This section searches 10 crystals of space group R3m that contain nitrogen for one whose density of states near the Fermi level is 0.545 states/eV per atom, within 0.010 states/eV per atom. Each candidate is calculated separately with r2SCAN+rVV10 in VASP. The crystal structures were relaxed beforehand with rev-vdW-DF2, a different method from the one used for these values. The mean atomic mass of each candidate is already known and is listed below.

```
candidate  mean atomic mass (u)
AlInBrN                      59
CaRuN2                       42
Co2NF                        38
BaRuN2                       67
RuSnN2                       62
GaInSbN                      80
RuPbN2                       84
CrCuIN                       64
GaB3Sb2N2                    47
AlGaSbN                      58
```

The choice was guided by a trend found in earlier results for crystals of space group R3m that contain nitrogen: where the mean atomic mass is higher, the density of states near the Fermi level is mostly higher as well.

Starting with BaRuN2, the calculated value is 0.482 states/eV per atom. The value falls short of the target. The next candidate therefore has a higher mean atomic mass: GaInSbN, at 80 u, which gives 0.203 states/eV per atom. The result for GaInSbN moved away from the target, contrary to the rule of thumb, so the mean atomic mass does not alone determine the outcome. The search continues. Since the result is too low, RuPbN2 is chosen next for its higher mean atomic mass of 84 u. Its calculated value is 0.540 states/eV per atom. Its value lies within the tolerance, and it is thus the crystal sought.